**Selecting from crystals of two elements by transverse speed of sound**

Among 15 crystals of two elements, one with a transverse speed of sound of 3.2 km/s is sought. The tolerance is 0.1 km/s. Candidates are calculated one after another with PET-OMAD-S in UPET 0.3.1.

The mean nearest-neighbour distance of each candidate is known from earlier calculations. The table lists these values.

\begin{tabular}{lrr}
\hline
candidate & structure & mean nearest-neighbour distance (Å) \\
\hline
Cu4Au3 & Imm2 & 2.58 \\
AlNi & P4/mmm & 2.48 \\
AlCu & Pmmn & 2.51 \\
NbGe2 & I4/mmm & 2.75 \\
BaCd & CsCl type & 3.60 \\
ScSe & rock salt & 2.70 \\
TaB & rock salt & 2.28 \\
ZrTa2 & Fmmm & 2.81 \\
Sn3N4 & P6\_3 & 2.03 \\
LiZn & Fd-3m & 2.62 \\
ScRh & CsCl type & 2.76 \\
MoSn2 & P6\_222 & 2.87 \\
PtBi & NiAs type & 2.81 \\
FeP2 & Pnnm & 2.21 \\
Zn3Ag5 & Amm2 & 2.77 \\
\hline
\end{tabular}

For crystals of two elements, earlier results link mean nearest-neighbour distance and transverse speed of sound. A higher value of one mostly comes with a lower value of the other. The choice of candidates follows this.

The first candidate is ZrTa2. Its transverse speed of sound comes out as 1.3 km/s. The result is too low. So the search turns to a smaller mean nearest-neighbour distance. The choice is FeP2, at 2.21 Å. Its result is 5.1 km/s. A linear estimate from the last two results gives a mean nearest-neighbour distance of about 2.51 Å. The closest remaining candidate is AlCu, with 2.51 Å. Its result is 3.0 km/s. By a straight line through the last two points, the target lies near a mean nearest-neighbour distance of 2.48 Å. Of the candidates left, AlNi is closest, with 2.48 Å. It yields 3.2 km/s. The result matches the target of 3.2 km/s within the tolerance. The search ends with this crystal.